The band gap of InAlSb2 (I-42d) as the biaxial strain in the (001) plane is varied

We sought the biaxial strain in the (001) plane at which the band gap of InAlSb2 (I-42d) reaches 0.37 eV, within 0.02 eV. The band gap was calculated with PW91 in FLEUR MaX-R8.1. All structures were first relaxed with PBEsol. Only 0, +1, +2 and +3 % are available as settings for the runs.

The first run, at +3 %, gives 0.18 eV. Since the first run used an extreme setting and came out too low, the search could only continue in one direction. +1 % was next and gave 0.42 eV. The results at +1 % and +3 % bracket the target. A run at +2 %, between them, gives 0.30 eV. The search ended without a setting that meets the tolerance. The results for the neighbouring settings +1 % and +2 % bracket the target of 0.37 eV, yet both miss it. +1 % comes closest, at 0.42 eV. A linear fit between the two points crosses the target at about +1.4 %.